## Setting the share of Al replaced by Sc to get the target maximum zone-centre vibration frequency for MgZnAl4O8 (F-43m)

My goal was a maximum zone-centre vibration frequency of 657 cm⁻¹ for MgZnAl4O8 (F-43m), within 5 cm⁻¹, by adjusting the share of Al replaced by Sc. I did the calculations in SevenNet at the SevenNet-l3i5 level. Of all the settings, only 25, 50, 75 and 100 % are open to me for runs.

I began with 100 %, which gave 588 cm⁻¹. The value from my first run was too low, and that run had used the last setting available in that direction. That left one side only, so I tried 75 % and got 621 cm⁻¹. From a linear estimate based on the last two results, the target should lie near 48 %. I ran the closest available setting, 50 %, and got 657 cm⁻¹. Close enough to the target, so I stopped here.

Listed in the order I made them, these are all the runs mentioned above.

```
share replaced (%)  max. vibration at Γ (cm⁻¹)
100                                        588
75                                         621
50                                         657
```